Looking for a minimum direct gap of 1.758 eV within 0.100 eV among 13 crystals of space group P3m1, calculating one candidate at a time with HSE06@PBE in GPAW. The crystal structures were relaxed beforehand with r2SCAN.

Here is the mean atomic mass for every candidate, known before the search:

```
candidate   mean atomic mass (u)
Zn4TeSe2S                   72.4
Al2SbAs                     62.7
BePb2SeS2                   94.4
Cd5HgS6                     79.6
Al5In3P8                    45.4
Ga2AsP                      61.3
MgCdS2                      50.2
AlIn4BN6                    48.4
AlGa2AsP2                   50.5
Al2BP3                      26.3
Mg3Hg3SeS5                  76.2
Mg2ZnO3                     27.0
Ga3AlN4                     36.5
```

Earlier work on crystals of space group P3m1 suggests a rule of thumb: where the mean atomic mass is higher, the minimum direct gap is mostly smaller. We follow it here.

We started with Al5In3P8. Its minimum direct gap comes out at 2.108 eV.

The last result is above the target, so the search moves to a higher mean atomic mass. AlGa2AsP2, with 50.5 u, gives 2.181 eV.

That went the wrong way for AlGa2AsP2. Mean atomic mass clearly isn't the whole story, but the search goes on. Since the value exceeds the target, the next candidate is Ga2AsP, whose mean atomic mass is higher at 61.3 u. Its result is 1.800 eV.

That settles it: this is the crystal we were looking for.